To find out at which pressure the mean nearest-neighbour distance of Ga2In2Te3Se (Fmm2) equals 2.7493 Å within 0.0020 Å, a series of MACE-MPA-0 runs was made in MACE. Runs exist for 0, 1.5, 3, 4.5 and 6 GPa and for no other settings.

At 0 GPa, the first result is 2.7775 Å. So far the result is too high. We know that pressure usually brings the atoms closer together, so the search moves to 1.5 GPa. That run gives 2.7644 Å. Going by a straight line through the last two runs, the target should be at about 3.2 GPa. Running at the nearest setting, 3 GPa, gives 2.7554 Å. The last two points, joined by a straight line, hit the target at about 4.0 GPa. At 4.5 GPa, the nearest setting on offer, the result is 2.7505 Å. It is within the tolerance, so the search is done after four runs.

Below is every run from this entry, sorted by when it was made.

\begin{tabular}{lr}
\hline
pressure (GPa) & mean nearest-neighbour distance (Å) \\
\hline
0 & 2.7775 \\
1.5 & 2.7644 \\
3 & 2.7554 \\
4.5 & 2.7505 \\
\hline
\end{tabular}